Calculations with PBE in VASP 6.6.1 tell us at which strain along [010] under uniaxial stress the volume per atom of TiIrO4 (Pmmm) equals 11.01 Å³ within 0.01 Å³. Only the settings -1, 0, +1 and +2 % are available for a run, and the search stays within them.

Starting at 0 %, we find 10.86 Å³. The current result is too low. Since stretching a crystal usually gives it more volume, the next run moves to +1 %, which gives 10.94 Å³. Drawing a straight line through the last two results, we expect the target at about +1.9 %. The closest setting we can use is +2 %, which yields 11.01 Å³. This meets the target of 11.01 Å³ within the tolerance, after three runs in total.